The task in this exercise is to find the biaxial strain in the (0001) plane that brings the density of NiCu (R-3m) to 9.11 g/cm³, to within 0.02 g/cm³, using EAM as implemented in LAMMPS. Calculations are available only at the following settings: -3.6, -2.4, -1.2 and 0 %.

At 0 %, the first result is 8.96 g/cm³.

Physics tells us that stretching a crystal usually lowers its density. With the current value too low, the search moves to -1.2 %, which gives 9.12 g/cm³.

Since this result is within the tolerance of the target, no further run is needed.